The task is to find the biaxial strain in the (0001) plane at which the band gap of MoSeS (R3m) reaches 0.925 eV, within 0.010 eV. GAM calculations in VASP provide the answer. The crystal structures come from an earlier relaxation with r2SCAN+D3(BJ). We can run calculations only at -1.5, -0.75, 0, +0.75 and +1.5 %.

At 0 %, the first run yields 0.877 eV. The value falls short of the target. A single run gives no direction, so we try −1.5 % next and get 0.931 eV. That meets the target of 0.925 eV within the tolerance, and the search stops. Interpolating between the runs, exactly 0.925 eV would occur at about −1.333 %.